Looking through crystals of space group Pmn2_1 for a given minimum direct gap

Using LDA in GPAW 26.7.0, we calculate the minimum direct gap of 9 crystals of space group Pmn2_1 one by one until a value of 2.87 eV, within 0.10 eV, is found. The atomic positions and cell shapes had already been relaxed with PBE before the present calculations.

Before the search begins, the mean atomic mass is known for all candidates. The values are listed below.

```
candidate   mean atomic mass (u)
FePCl                       40.8
BaCaH4                      30.2
Cs2InAuBr6                 105.7
Al2SeS                      41.2
Cs2InAuI6                  133.9
Cs2InAuCl6                  79.0
MgCdTe2                     98.0
LiAgF2                      38.2
GaAlN2                      31.2
```

For crystals of space group Pmn2_1, earlier results indicate that the minimum direct gap is mostly smaller where the mean atomic mass is higher. The choice of candidates follows this trend.

For Cs2InAuCl6, the first candidate, the calculation yields 0.80 eV. The result lies below the target, and we therefore turn to a crystal with a lower mean atomic mass: BaCaH4, whose mean atomic mass is 30.2 u. It gives 2.92 eV. BaCaH4 meets the target with 2.92 eV, after two runs.